# Finding the biaxial strain in the (0001) plane at which SiC (P6_3mc) reaches a target in-plane stress

Finding the biaxial strain in the (0001) plane at which the in-plane stress of SiC (P6_3mc) is 15.5 GPa, within 2.0 GPa, took several PBE calculations in VASP 6.6.1, which I describe below. The settings open to us are -3, -1.5, +1.5 and +3 %, and no other values can be run.

My starting point was −3 %, and the result there was −19.7 GPa. The value so far was too low, and since more stretching needs more tensile stress, the next setting had to lie on the side that corrects this. I chose +1.5 %, which gave 8.1 GPa. On a straight line through the previous two points the target falls at about +2.7 %. Taking the nearest setting, +3 %, gave 15.2 GPa. Since this lies within the tolerance, the search was complete after three runs.